## Looking through crystals that contain molybdenum for a set formation energy

Here are 9 crystals that contain molybdenum. We want one whose formation energy comes to -0.124 eV/atom, within 0.030 eV/atom. Candidates are calculated one after another with PET-OMat-S in UPET 0.3.1.

The following table shows the mean nearest-neighbour distance of each candidate. These values come from earlier calculations.

```
candidate,structure,mean nearest-neighbour distance (Å)
ZrMoN2,P-3m1,2.2269
LaVMo2,P2/m,2.6131
Nb2MoN3,P-3m1,2.1946
Mn2Mo,P6_3/mmc,2.4451
NiCu2Ru3Mo2,C222,2.6139
WMoN2,Cc,2.1749
TiTaAl9Mo,Fmm2,2.6901
CoRu3Mo3,R3m,2.6888
Zr2Nb2MoC5,R-3m,2.2619
```

The choice of candidates draws on a trend seen in crystals that contain molybdenum. There, a larger mean nearest-neighbour distance mostly goes with a higher formation energy. The search opens with WMoN2. Its formation energy is -0.394 eV/atom. This is below the target. A candidate with a larger mean nearest-neighbour distance should help, and ZrMoN2 has one, at 2.2269 Å. Its result is -0.874 eV/atom. The guide misleads here. The result for ZrMoN2 moved away from the target, showing that the mean nearest-neighbour distance is not everything. We keep going. Since that is too low, LaVMo2 is run next for its larger mean nearest-neighbour distance (2.6131 Å). It gives 0.446 eV/atom. A linear estimate from the last two results points to a mean nearest-neighbour distance near 2.4463 Å. The closest remaining candidate is Mn2Mo, with 2.4451 Å. Its result is -0.121 eV/atom. This crystal matches -0.124 eV/atom closely enough. The search is over.